The search looks for the biaxial strain in the (0001) plane that brings the minimum direct gap of BN (P6_3/mmc) to 5.049 eV within 0.030 eV, using HSE06@PBE calculations in GPAW 26.7.0. Crystal structures come from a prior relaxation with r2SCAN+rVV10. Only the settings -4.5, -3, -1.5 and 0 % are available for runs.

Run 1 at 0 %: 4.851 eV. The value from the first run, made at an end of the range, is too low. The settings left all lie on one side. The next run uses −1.5 % and yields 4.973 eV. From a straight line through the last two results, the target lies near −2.4 %. At −3 %, the closest available setting, the result is 5.100 eV. The search ends without a match: the results for −3 % and −1.5 %, adjacent settings, lie on either side of 5.049 eV, yet both miss the tolerance. −3 % comes closest, giving 5.100 eV. Interpolating linearly between them gives about −2.4 %.